**A search among crystals of space group R-3m that contain carbon for a given elastic constant C44**

Which of 10 crystals of space group R-3m that contain carbon has an elastic constant C44 of 146.6 GPa, within 7.0 GPa? The elastic constant C44 is calculated with MACE-MPA-0 in MACE, one candidate at a time. The volume per atom of each candidate is known from earlier calculations and is listed below.

| candidate | volume per atom (Å³) |
|---|---|
| Al6P2C3 | 14.4 |
| Hf3Nb2C5 | 12.1 |
| Na4Tl2SeC | 24.7 |
| Nb2CO | 11.6 |
| Zr5P3C2 | 16.0 |
| Ti2Nb2MoC5 | 10.7 |
| LuNbC2 | 12.8 |
| Si3C | 15.0 |
| V5CN4 | 8.6 |
| HfCrC2 | 10.2 |

The choice of candidates follows a trend seen in earlier results for crystals of space group R-3m that contain carbon, where a larger volume per atom mostly goes with a lower elastic constant C44.

For Ti2Nb2MoC5, the first candidate, the elastic constant C44 comes out as 213.6 GPa. The result is too high. The next candidate, Al6P2C3, has a larger volume per atom (14.4 Å³) and gives 36.7 GPa. Linear estimation from the last two results places the target near a volume per atom of 12.1 Å³. The closest remaining candidate is Hf3Nb2C5, at 12.1 Å³, which gives 206.7 GPa. The linear estimate from the last two results is a volume per atom of about 12.9 Å³. LuNbC2, with 12.8 Å³, is the nearest remaining candidate. Its result is 149.2 GPa. This matches the target within the tolerance, so this crystal is the one sought.